Screening crystals that contain iridium by net spin moment per atom

A net spin moment per atom of 0.320 μB is wanted, within 0.060 μB. The candidates are 11 crystals that contain iridium. Each is calculated in turn, with PBE+U in VASP 6.6.1. The volume per atom of each candidate is known from earlier calculations. The values are listed below.

| candidate | volume per atom (Å³) |
|---|---|
| CoIr2O6 (C2/c) | 13.64 |
| Gd4Ir9Si5 (R-3m) | 16.99 |
| KCr2Ir2O8 (C2/m) | 12.46 |
| Eu2Zn3Ir (P6_3/mmc) | 20.76 |
| EuIr2Pb2 (P4/nmm) | 24.36 |
| EuIn9Ir2 (P6/mmm) | 25.11 |
| Co2IrMoO8 (C2/m) | 12.66 |
| Ba3Cr2IrO9 (P6_3/mmc) | 13.53 |
| Ba3NiIrO6 (R-3c) | 15.59 |
| MgCoIr3O8 (P6_3mc) | 11.75 |
| Eu2Zn10Ir3 (P4/mbm) | 17.94 |

Earlier results for crystals that contain iridium show that those with a larger volume per atom mostly have a larger net spin moment per atom. This is used to guide the choice. For MgCoIr3O8, taken first, a net spin moment per atom of 0.168 μB is found. The value is too low. The next candidate, Co2IrMoO8, has a larger volume per atom (12.66 Å³). For it, 0.167 μB is obtained. For Co2IrMoO8, the value moved the wrong way. The volume per atom is therefore not the only factor. The search goes on. Being below the target, the result points to a larger volume per atom. For CoIr2O6 (volume per atom 13.64 Å³), the calculation gave 0.333 μB. The crystal sought has therefore been found.